It was to be determined at which strain along [0001] under uniaxial stress the minimum direct gap of KNbO3 (R3m) comes to 4.899 eV within 0.020 eV. Calculations were performed with VASP 6.6.1 at the G0W0@PBE level. The calculations were based on structures relaxed in advance with PBE. Runs are available at -2, -1, 0, +1 and +2 % only.

The search was started at 0 %. The result was 4.810 eV. The first value lies below the target. To establish which way to proceed, a second run was carried out at +1 %. The result was 4.899 eV. The target of 4.899 eV is thus met within the tolerance, and the search is ended after two runs.